Target for this search: a minimum direct gap of 1.422 eV for Al4AsP3 (Amm2), within 0.007 eV, set by choosing the biaxial strain in the (001) plane. The runs are done with PBE in VASP. Runs are possible only at the following settings: -1, 0, +1 and +2 %.

At 0 %, the first result is 1.468 eV. That is too high, and one run does not show which way to go, so a second run follows at +2 %. It gives 1.327 eV. A straight line through the last two runs reaches the target at about +0.7 %. The nearest available setting is +1 %, which gives 1.427 eV. That is close enough to 1.422 eV, and the search stops after three runs.